At what biaxial strain in the (0001) plane does BN (P6_3/mmc) reach a density of 2.494 g/cm³, within 0.010 g/cm³? Calculations with vdW-DF-cx in SIESTA can answer that, as follows. Of all the settings one might want, only -2.4, -1.2, 0, +1.2 and +2.4 % can actually be computed.

The first calculation is at 0 % and yields 2.382 g/cm³. The value so far is too low. Since stretching a crystal usually lowers its density, the next setting to try is -2.4 %, which gives 2.499 g/cm³. That is within tolerance of the target, so the search stops here. Interpolated between the calculated points, the setting for exactly 2.494 g/cm³ is roughly -2.30 %.